# Finding the share of Zr replaced by Nb that gives ZrB2 (P6/mmm) a chosen bulk modulus

The task is to find the share of Zr replaced by Nb at which ZrB2 (P6/mmm) has a bulk modulus of 223.56 GPa, within 0.90 GPa. Calculations with PET-OMAD-S, run in UPET 0.3.1, provide the answer. The available runs cover 0, 33.3, 66.7 and 100 % and nothing in between.

A first run at 66.7 % returns 252.41 GPa. That is too high, and a single run does not show which way to go, so a second run follows at 33.3 %. It gives 223.38 GPa. This lies close enough to the target to end the search. Exactly 223.56 GPa would lie at about 33.5 %, judging by interpolation between the runs.